Using GPAW with r2SCAN, the workflow calculates the minimum direct gap of 13 crystals of space group P3m1 one by one until it finds a value of 0.65 eV, within 0.09 eV. Each candidate's volume per atom has been calculated before, and the table below summarizes these results.

```
candidate   volume per atom (Å³)
ZnTe                       28.26
AlGaInP3                   22.20
YGaSb2                     35.23
LuYO3                      13.10
AlGa5N6                    11.49
MgZn2S3                    20.49
CdPbTeSe                   36.35
Ga3InAsP3                  22.37
AlB2AsP2                   15.22
Ga2InP3                    22.21
AlIn3AsP3                  24.95
CaZnCdSe3                  28.62
AlGa4InAs6                 23.78
```

Earlier results for crystals of space group P3m1 indicate that a larger volume per atom mostly goes with a smaller minimum direct gap, and the workflow uses this to choose among the candidates. For AlGa5N6, the first crystal calculated, the minimum direct gap is 2.59 eV. This is too high, so the next candidate should have a larger volume per atom. The choice is AlIn3AsP3, whose volume per atom is 24.95 Å³, and it gives 1.07 eV. Following a straight line through the previous two results, the target should lie at a volume per atom near 28.67 Å³. Of the crystals not yet calculated, CaZnCdSe3 (28.62 Å³) is closest, giving 1.48 eV. Against the rule of thumb, the result for CaZnCdSe3 lies further from the target than before, so the volume per atom does not account for everything. The search proceeds. With the last result too high, YGaSb2 is chosen next for its larger volume per atom of 35.23 Å³. Its calculation gives 0.61 eV. The result matches the target of 0.65 eV within the tolerance, so the search stops with this crystal.